Using MACE-MPA-0 in MACE 0.3.16, I calculate the minimum optical phonon frequency of 12 crystals of space group Pm one at a time until one gives 79.2 cm⁻¹ within 2.0 cm⁻¹.

The volume per atom of each candidate is known from earlier calculations and is listed below.

```
candidate    volume per atom (Å³)
Ti3PdSi2Ge2                  16.2
Al4Te2SeS                    29.1
MgZnCd2Se4                   27.8
Zr2HfNiSi4                   16.3
VCrB7C                        7.5
YScGaN3                      12.4
MgZn2SnO4                    14.1
Al2Ga2SbN3                   14.9
Sc2GaAsN4                    13.6
AlGa2As2P                    22.6
BaSrIn2As2                   31.2
Ni7IrSi6Ge2                  12.8
```

Among crystals of space group Pm, those with a larger volume per atom have mostly shown a lower minimum optical phonon frequency in earlier results. I relied on this when selecting candidates.

The first candidate is BaSrIn2As2, with a minimum optical phonon frequency of 53.8 cm⁻¹.

Since the value is below the target, I choose Al4Te2SeS, whose volume per atom is smaller at 29.1 Å³. Its result is 33.1 cm⁻¹.

The result for Al4Te2SeS moved away from the target, against the rule of thumb, so the volume per atom is not all that counts. I continue the search. To bring the value up, I pick AlGa2As2P, with a smaller volume per atom (22.6 Å³), and get 64.4 cm⁻¹.

To bring the value up, I pick Ti3PdSi2Ge2, with a smaller volume per atom (16.2 Å³), and get 69.6 cm⁻¹.

The last result falls short, so I turn to MgZn2SnO4, whose volume per atom of 14.1 Å³ is smaller. This gives 70.3 cm⁻¹.

The result is too low. I move to a smaller volume per atom and try YScGaN3 (12.4 Å³), which gives 79.2 cm⁻¹.

With this result, the search is complete. This is the crystal I was after.